Among 10 crystals of space group P4/mmm, the one with a mean nearest-neighbour distance of 2.17 Å, within 0.03 Å, was sought. The mean nearest-neighbour distance was calculated for one candidate at a time with MACE-MPA-0+D3(BJ) in MACE. The mean atomic mass of each candidate is already known and is listed below.

| candidate | mean atomic mass (u) |
|---|---|
| LaYAl2O6 | 38 |
| KZr2BiO6 | 53 |
| Ba2ZrPbO6 | 67 |
| ZrHfPb2O6 | 78 |
| Ba2SeS | 96 |
| BaTi2PbO6 | 54 |
| Sc5GaN6 | 32 |
| Ca2TiGeO6 | 30 |
| Mg4SiGe | 33 |
| La2AsN | 92 |

In the search, use was made of the tendency, seen in earlier results for crystals of space group P4/mmm, of a higher mean atomic mass to go mostly with a larger mean nearest-neighbour distance.

A value of 2.71 Å was obtained for the first candidate, Mg4SiGe.

As the value exceeded the target, Ca2TiGeO6, whose mean atomic mass is lower at 30 u, was calculated next and gave 2.04 Å.

This result is too low, so a candidate with a higher mean atomic mass was taken next: Sc5GaN6, with a mean atomic mass of 32 u. It gave 2.18 Å.

The search ended with Sc5GaN6, whose value of 2.18 Å meets the target of 2.17 Å.